## A crystal with a chosen formation energy among crystals with the Heusler structure that contain cobalt

The task is to find which of 10 crystals with the Heusler structure that contain cobalt has a formation energy of -0.1114 eV/atom, to within 0.0200 eV/atom. We work through the candidates one by one. The calculations use MACE-MPA-0 in MACE 0.3.16.

We already have the mean nearest-neighbour distance for each candidate from earlier calculations. Here they are.

| candidate | mean nearest-neighbour distance (Å) |
|---|---|
| MnCo2Si | 2.43 |
| AlCo2W | 2.53 |
| FeCoPt2 | 2.63 |
| MnCo2Sn | 2.59 |
| BeCo2Si | 2.32 |
| TiZn2Co | 2.59 |
| Al2FeCo | 2.47 |
| MnCo2Ge | 2.48 |
| MnCo2Pb | 2.66 |
| TaCo2Sn | 2.65 |

The choice was guided by earlier results for crystals with the Heusler structure that contain cobalt. In that group, those with a larger mean nearest-neighbour distance mostly have a higher formation energy. The search begins with MnCo2Si. Its formation energy is -0.4502 eV/atom. Since the result is too low, we look for a larger mean nearest-neighbour distance. MnCo2Sn has 2.59 Å. Its result is -0.1260 eV/atom. This is within the tolerance. So this crystal is the one, found after two runs.